The search concerns PdRuGe2 (Pmn2_1) and asks which biaxial strain in the (100) plane brings its in-plane stress to 1.853 GPa, within 0.400 GPa. The answer is obtained from RPBE calculations in GPAW. Calculations are available only at -1.5, -0.75, +0.75 and +1.5 %.

Initially, a run is made at −0.75 %. It returns −2.019 GPa. Because more stretching needs more tensile stress, a value that is too low points to +0.75 % as the next setting. This run gives 1.957 GPa. With this result inside the tolerance, the search is complete after two runs. If interpolated between the runs, a value of exactly 1.853 GPa is obtained at approximately +0.711 %.